Which of the films with (010) faces has the wanted ionisation energy

The task is to find which of 12 films with (010) faces has an ionisation energy of 4.9 eV, within 0.1 eV. The ionisation energy is calculated for one candidate at a time, with PBEsol in VASP 6.6.1. Each candidate has already had its band gap calculated, and these earlier results are summarised below.

| candidate | crystal structure | film | band gap (eV) |
|---|---|---|---|
| ZrHfO4(010) | Pc | 15.7 Å | 3.72 |
| As2Te2S(010) | Cm | 3.9 Å | 1.23 |
| SbPO4(010) | P2_1/m | 14.6 Å | 3.65 |
| GaAlP2(010) | Pmc2_1 | 13.3 Å | 1.53 |
| Hg5Te4Se(010) | Cm | 4.6 Å | 1.26 |
| Al5As4P(010) | Cm | 8.0 Å | 1.09 |
| Ga2AsN(010) | Cm | 16.0 Å | 1.02 |
| Ca2ZrSnS6(010) | P2_1/c | 10.5 Å | 0.89 |
| MgZnO2(010) | Cm | 8.2 Å | 2.06 |
| CuAgS(010) | Cmcm | 6.7 Å | 0.47 |
| MgV2O6(010) | C2/m | 6.9 Å | 2.72 |
| Al2PN(010) | Cm | 5.2 Å | 1.66 |

Since earlier results for films with (010) faces show that a larger band gap mostly comes with a higher ionisation energy, we choose the next candidate with this in mind.

ZrHfO4(010) is calculated first, and its ionisation energy is 7.3 eV.

The result is too high, so we pick Ca2ZrSnS6(010), which has a smaller band gap of 0.89 eV. Its calculation gives 6.0 eV.

That is too high, so the next candidate should have a smaller band gap: CuAgS(010), with 0.47 eV, which gives 4.9 eV.

This crystal satisfies the target of 4.9 eV, which ends the search.